## Screening films that contain arsenic by surface energy

Target: a surface energy of 0.749 J/m², within 0.040 J/m². Candidates: 9 films that contain arsenic. Method: SevenNet-l3i5 in SevenNet 0.13.0, one candidate per run. Earlier calculations provide these mean nearest-neighbour distances for the candidates:

| candidate | crystal structure | film | mean nearest-neighbour distance (Å) |
|---|---|---|---|
| BaNiCuAs2(100) | I-4m2 | 8.4 Å | 2.5283 |
| Mg2Sn2As3(11-20) | R3m | 10.1 Å | 2.6569 |
| NbAs2(100) | C2/m | 12.2 Å | 2.6447 |
| AlGa2AsP2(11-20) | P3m1 | 7.8 Å | 2.3643 |
| In3SbAsP(11-20) | P3m1 | 8.7 Å | 2.6686 |
| Al2Ga3AsP4(11-20) | R3m | 7.9 Å | 2.3573 |
| Ta2AsP(010) | Imm2 | 10.2 Å | 2.5252 |
| AlGa2As2P(11-20) | P3m1 | 10.0 Å | 2.4071 |
| CaCoAgAs2(100) | I-4m2 | 4.1 Å | 2.4815 |

Within films that contain arsenic, earlier results indicate that the surface energy is mostly lower where the mean nearest-neighbour distance is larger. This guides which candidate comes next.

For CaCoAgAs2(100), the first candidate, the surface energy comes out as 0.510 J/m².

This is too low, so the next candidate has a smaller mean nearest-neighbour distance: AlGa2As2P(11-20), at 2.4071 Å. It gives 0.633 J/m².

Since the result lies below the target, AlGa2AsP2(11-20) comes next, with a smaller mean nearest-neighbour distance of 2.3643 Å. Its value is 0.709 J/m².

With this result, the crystal sought is found after three runs.